The task is to find the biaxial strain in the (001) plane at which Ti2N (I4_1/amd) has a density of 4.980 g/cm³, to within 0.007 g/cm³. The calculations use GFN1-xTB in tblite. Keep in mind that runs exist only for -2, -1, 0, +1 and +2 %, so the answer must be one of these settings.

At 0 %, the starting point, the result is 4.964 g/cm³. The value so far is too low. Since stretching a crystal usually lowers its density, the next setting to try is -1 %, which gives 4.998 g/cm³. The target of 4.980 g/cm³ lies between the results for -1 % and 0 %, which are neighbouring settings, but neither result is within the tolerance. The closer of the two is 0 %, at 4.964 g/cm³. A straight line between the two results reaches the target at about -0.5 %.